The search covers 15 platinum-doped crystals, with a target change in volume per atom of 0.32 % and a tolerance of 0.06 %. Calculations are made with PET-OMAD-S in UPET, one candidate at a time.

From previous calculations, the distance to the site's neighbours is available for each candidate. These values are given below.

| candidate | crystal structure | defect | mean distance to neighbours (Å) |
|---|---|---|---|
| TiAlRu2 | Heusler | Pt-doped, cell of 32 atoms | 2.65 |
| IrGe4 | P3_121 | Pt-doped, cell of 30 atoms | 2.59 |
| Ag | fcc | Pt-doped, cell of 27 atoms | 2.85 |
| NiPdSi2 | P2_1/m | Pt-doped, cell of 32 atoms | 2.61 |
| HfIr3 | Cu3Au type | Pt-doped, cell of 32 atoms | 2.78 |
| AgAuPd2 | P2/m | Pt-doped, cell of 32 atoms | 2.80 |
| Cr3Ir | Pm-3n | Pt-doped, cell of 32 atoms | 2.59 |
| In4CuAg | I422 | Pt-doped, cell of 24 atoms | 2.80 |
| CuAu | P4/mmm | Pt-doped, cell of 32 atoms | 2.70 |
| Cu | fcc | Pt-doped, cell of 27 atoms | 2.57 |
| SrCaCu2Sb2 | P-3m1 | Pt-doped, cell of 24 atoms | 2.63 |
| ZnPd | P4/mmm | Pt-doped, cell of 32 atoms | 2.71 |
| CuRh2Se4 | spinel | Pt-doped, cell of 28 atoms | 2.50 |
| SrPd2As2 | P4/mmm | Pt-doped, cell of 30 atoms | 2.56 |
| ZnCu2GeSe4 | I-4 | Pt-doped, cell of 32 atoms | 2.44 |

Earlier results for platinum-doped crystals show that those with a larger distance to the site's neighbours mostly have a smaller change in volume per atom. This is used to guide the choice of candidates.

For Pt-doped HfIr3, the first candidate, the change in volume per atom comes out as 0.12 %.

Since the value is too low, Pt-doped ZnPd is calculated next for its smaller distance to the site's neighbours of 2.71 Å. The result is 0.12 %.

Too low. A smaller distance to the site's neighbours is chosen next, that of Pt-doped TiAlRu2 (2.65 Å), which yields 0.30 %.

This matches 0.32 % within the tolerance, so the search is concluded with this crystal.